**Search among crystals that contain boron for a given bulk modulus**

Among 9 crystals that contain boron, one with a bulk modulus of 92.9 GPa (within 6.0 GPa) is sought. Candidates are calculated one after the other with PET-MAD-S 1.6 in UPET. The following table lists the previously calculated volume per atom of each candidate.

| candidate | volume per atom (Å³) |
|---|---|
| BaB6 (Pm-3m) | 11.1 |
| YInB2N4 (P2/m) | 13.3 |
| GaBSbP (P3m1) | 19.2 |
| YB6 (Pm-3m) | 9.6 |
| Ta2VB6 (R-3m) | 8.7 |
| InB3N4 (P-43m) | 8.0 |
| AlGaW2B2 (C2/m) | 11.5 |
| Ga3BP4 (P-43m) | 17.8 |
| GaBSbN (Pmn2_1) | 14.8 |

Since earlier results for crystals that contain boron show that a lower bulk modulus is mostly found together with a larger volume per atom, the candidates were chosen accordingly.

1. Starting with Ta2VB6, a value of 238.2 GPa is found.
2. As the result is above the target, Ga3BP4 was chosen next for its larger volume per atom (17.8 Å³). This gives 95.1 GPa.

This crystal meets the tolerance and is the one that was looked for.